The aim is to find, among 12 crystals that contain tellurium, a crystal with an effective electron mass of 0.11 mₑ, accepted within 0.02 mₑ. Each candidate is calculated separately with PBE, using SIESTA 5.4.2.

Previous calculations have determined the minimum direct gap of each candidate. These values are collected in the table below.

\begin{tabular}{lrr}
\hline
candidate & structure & minimum direct gap (eV) \\
\hline
Mg3CdHg2Te6 & Pm & 0.81 \\
ZnCd3Hg2Te6 & P3m1 & 0.30 \\
Cs2LaYZn2Te6 & C2/m & 1.56 \\
Mg3Te2Se & P6\_3mc & 2.00 \\
Bi2Sb2Te3Se3 & Cm & 0.48 \\
MgZn5Sn2Te8 & P3m1 & 1.15 \\
HgPb3Te4 & R3m & 0.85 \\
MgZn5Pb2Te8 & P3m1 & 1.29 \\
TaCu3Te4 & P-43m & 1.60 \\
Cd5TeSe3S & Imm2 & 0.50 \\
K2Te & antifluorite & 2.24 \\
RbInTe2 & I4/mcm & 1.24 \\
\hline
\end{tabular}

Previous results for crystals that contain tellurium point to a common trend, in which candidates with a larger minimum direct gap mostly have a larger effective electron mass. This trend is used to pick the next candidate.

The first crystal to be calculated is MgZn5Sn2Te8, and the result is 0.68 mₑ.

The last result exceeds the target, so ZnCd3Hg2Te6 is calculated next, with a smaller minimum direct gap of 0.30 eV. It gives 0.03 mₑ.

By a straight line through the two latest results, the target lies near a minimum direct gap of 0.40 eV. So next is Bi2Sb2Te3Se3, at 0.48 eV: 0.14 mₑ.

The search over three runs did not find the crystal it was looking for. Based on the guiding rule and the values obtained, its minimum direct gap should lie between 0.30 eV and 0.48 eV. No untried candidate falls in this window. The value closest to the aim was 0.14 mₑ, for Bi2Sb2Te3Se3.